Candidates are 14 crystals that contain aluminium. Want effective hole mass at 1.3 mₑ, within 0.1 mₑ. PBE in Quantum ESPRESSO 7.5, one at a time. Relaxation was done separately, with PBEsol.

Each candidate already has a calculated band gap. The values are below.

```
candidate   structure  band gap (eV)
Al2InP3          P3m1           1.29
YAlN2              Pm           1.04
Al2InN3            Cm           1.68
Al4InP5           R3m           1.14
GaAlP2          P-4m2           1.57
Al2InSb3         P3m1           0.68
Al2GaIn3N6       P31m           0.80
AlBO3            R-3c           5.92
Al5AsP4           I-4           1.55
Y2ScAlO6           R3           4.78
AlGaO3           R-3c           3.10
Sc2AlInN4          Cm           1.34
YAlN2            P3m1           1.82
AlInO3       P6_3/mmc           2.38
```

We pick using a trend seen before in crystals that contain aluminium. Those with a larger band gap mostly have a larger effective hole mass. The trend is not assumed beyond crystals that contain aluminium. YAlN2 (Pm) first. Result: 0.6 mₑ. Too low a result points to a larger band gap, and AlGaO3, at 3.10 eV, is calculated next, yielding 0.8 mₑ. Under target, so larger band gap next. Candidate Y2ScAlO6, band gap 4.78 eV. Result: 1.1 mₑ. Linear estimate: band gap near 5.90 eV. Nearest remaining candidate is AlBO3, at 5.92 eV. Got 1.3 mₑ. Result for AlBO3 is 1.3 mₑ, close enough to 1.3 mₑ. Search ends after four runs.